We look for the biaxial strain in the (0001) plane that gives C (P6_3/mmc) a density of 2.230 g/cm³, to within 0.010 g/cm³, using optB88-vdW in SIESTA. The only settings we can calculate are -1.2, 0, +1.2 and +2.4 %.

The run at +2.4 % gives 2.162 g/cm³. We know that stretching a crystal usually lowers its density. With the value too low, the next setting is +1.2 %, and it returns 2.228 g/cm³. The value is close enough to 2.230 g/cm³, so the search closes after two runs.